**Screening crystals that contain lanthanum by bulk modulus**

The question now is which of 9 crystals that contain lanthanum has a bulk modulus of 51 GPa, to within 2 GPa. I calculate the bulk modulus with SevenNet-l3i5 in SevenNet 0.13.0, one candidate at a time. From earlier calculations I already know the mean nearest-neighbour distance of each candidate:

```
candidate,structure,mean nearest-neighbour distance (Å)
CaLaPd4As4,C2/m,2.689
La9Pd2Pt4,P1,2.989
La4FeRu3Si4,I-42m,2.589
La2SiGeO7,Cm,1.825
LaYAl2O6,Fm-3m,2.040
La2CoO4,I4/mmm,2.146
Sr2LaTaO6,R-3,2.157
La3TiO6,P-62m,2.130
LaTaN2F2,Cmc2_1,2.100
```

Within crystals that contain lanthanum, earlier results point to a trend: the mean nearest-neighbour distance and the bulk modulus mostly move in opposite directions. I choose the next candidate with this in mind.

1. For Sr2LaTaO6, the first candidate, I find 116 GPa.
2. Too high, then. I move to La4FeRu3Si4, whose mean nearest-neighbour distance is larger at 2.589 Å, and get 66 GPa.
3. From a linear estimate based on the last two results, the target should lie near a mean nearest-neighbour distance of 2.719 Å. The closest remaining candidate is CaLaPd4As4 (2.689 Å). It gives 94 GPa.
4. Contrary to what the rule of thumb suggests, CaLaPd4As4 is further from the target than before. The mean nearest-neighbour distance alone does not settle the matter, so I go on. Since the value lies above the target, I choose a crystal with a larger mean nearest-neighbour distance. This is La9Pd2Pt4 (2.989 Å), which gives 50 GPa.

This is near enough to 51 GPa, and I take this crystal as the one sought.